This search goes through 12 crystals that contain manganese until one reaches a maximum instantaneous d-shell moment of 3.84 μB within 0.06 μB. Calculations use PBEsol+DMFT in w2dynamics, one candidate at a time. All calculations start from structures relaxed with r2SCAN. The DMFT results are for the paramagnetic state at 600 K.

The maximum lasting d-shell moment of each candidate is known from earlier calculations:

```
candidate           max. lasting moment of a d shell (μB)
La2MnGaO6 (R-3)                                       3.8
TiV3Mn8 (P-4m2)                                       0.5
Mn3Ge (Cu3Au type)                                    2.8
Mn5AlSi4 (P4/mmm)                                     2.1
MnIr (P4/mmm)                                         3.0
KMnAgCl6 (P312)                                       3.2
MnB (I4_1/amd)                                        1.3
Mn3Sn (Cu3Au type)                                    3.5
Mn3Si (Cu3Au type)                                    2.4
Mn4Co2SiGe (P-4m2)                                    3.0
Mn3Si (Fm-3m)                                         2.2
Mn3Pb (Cu3Au type)                                    3.7
```

Among crystals that contain manganese, a larger maximum lasting d-shell moment has mostly gone with a larger maximum instantaneous d-shell moment in earlier results. The search uses this to pick candidates. First, TiV3Mn8 is calculated, giving a maximum instantaneous d-shell moment of 2.03 μB. Since the value is too low, we choose Mn3Sn, whose maximum lasting d-shell moment is larger at 3.5 μB. The result is 3.65 μB. Below the target, so the search turns to a larger maximum lasting d-shell moment. La2MnGaO6, at 3.8 μB, yields 3.92 μB. A straight line through the two latest results suggests a maximum lasting d-shell moment of about 3.7 μB. The next run is for Mn3Pb, at 3.7 μB, and gives 3.81 μB. The search therefore ends here, with this crystal as the one sought.